For GeSiC2 (R3m), the question is which pressure yields a density of 4.63 g/cm³ within 0.02 g/cm³. Calculations with PET-OMAD-S+D3(BJ), carried out in UPET, provide the answer. No settings other than 0, 1.5, 3 and 4.5 GPa were considered in the runs.

We begin at 3 GPa, where the calculation yields 4.59 g/cm³. The current value is too low, and the physics offers a clear guide here: pressure raises the density. Following this, the search turns to 4.5 GPa, where the value is 4.64 g/cm³. This meets the target of 4.63 g/cm³ within the tolerance, which concludes the search after two runs. An interpolation between the runs places the exact value of 4.63 g/cm³ near 4.20 GPa.